The task was to find the biaxial strain in the (100) plane that brought the mean nearest-neighbour distance of Si3GeSnC3 (Cm) to 2.0000 Å, within 0.0004 Å. Calculations were done with PBE in GPAW. The available runs covered -0.5, 0, +0.5 and +1 % and no other settings.

At 0 %, the first result was 1.9973 Å. +1 % came next and gave 2.0030 Å. It was chosen because the value had been too low and stretching a crystal usually moves its atoms apart.

A straight line through the last two runs reached the target at about +0.47 %. The nearest available setting was +0.5 %, which gave 2.0001 Å. It was within the tolerance, so the search stopped there.

The table below lists all runs described above, in the order in which they were made.

```
strain (%),mean nearest-neighbour distance (Å)
0,1.9973
1,2.0030
0.5,2.0001
```